At what strain along [0001] under uniaxial stress does the volume per atom of SiGe3 (P-6m2) reach 22.14 Å³, within 0.03 Å³? Calculations with PBEsol in GPAW answer the question. The calculations could be run only at -2, -1, 0, +1 and +2 %.

At −1 %, the first calculation yields 22.01 Å³. The value stands too low at this point. Because stretching a crystal usually gives it more volume, the right move is clear. The search goes to +1 %. There it finds 22.32 Å³. The last two runs define a straight line. It hits the target at roughly −0.2 %. At 0 %, the nearest setting, the value is 22.16 Å³. That counts as a match for 22.14 Å³. The search stops after three runs.